### Pressure needed for a chosen lattice parameter c in Pb6Se5S (C2/m)

The lattice parameter c of Pb6Se5S (C2/m) should come to 7.469 Å, give or take 0.009 Å. We vary the pressure and compute the lattice parameter c with PBE in GPAW 26.7.0. The search is limited to 0, 1, 2 and 4 GPa. Runs at other settings are not possible.

Starting at 4 GPa yields 7.386 Å.

So far the result is too low. We know that pressure usually shortens the lattice parameters. This points to 2 GPa, which gives 7.468 Å. The result meets the tolerance. We stop here.